To identify which of 11 crystals of three elements has a maximum instantaneous d-shell moment of 1.748 μB within 0.030 μB, we calculate the candidates one at a time with PBEsol+DMFT in w2dynamics. A relaxation with r2SCAN provides the crystal structures used here. DMFT describes the paramagnet at 600 K.

The table below lists the maximum lasting d-shell moment of each candidate from earlier calculations.

```
candidate  structure  max. lasting moment of a d shell (μB)
NiPdGe2       P2_1/m                                    0.0
Ta5NbN6        P-62m                                    0.1
VMo2N3           R32                                    0.2
ZrTiGe        P4/nmm                                    0.2
PdPtTe4        P-3m1                                    0.0
TiNbCo4         Pmma                                    0.3
TiWSi4          F222                                    0.1
TiZnO3           R-3                                    0.0
Nb6CN2         P-31m                                    0.0
NbAl5Co4      P4/mmm                                    0.2
CoIr2Sn3        Cmmm                                    0.3
```

The choice follows a trend from earlier results for crystals of three elements: those with a larger maximum lasting d-shell moment mostly show a larger maximum instantaneous d-shell moment.

1. A first calculation for Nb6CN2 gives 1.682 μB.
2. The value falls short of the target, and we choose Ta5NbN6, whose maximum lasting d-shell moment is larger at 0.1 μB. It gives 1.569 μB.
3. Contrary to the rule of thumb, Ta5NbN6 lands further from the target, which shows that maximum lasting d-shell moment is not all that counts. The search goes on. To bring the value up, we select VMo2N3, whose maximum lasting d-shell moment of 0.2 μB is larger, and obtain 1.711 μB.
4. Since the result is too low, the next candidate has a larger maximum lasting d-shell moment. For TiNbCo4 (0.3 μB), we obtain 1.766 μB.

This meets the target: TiNbCo4 gives 1.766 μB, and the search takes four runs.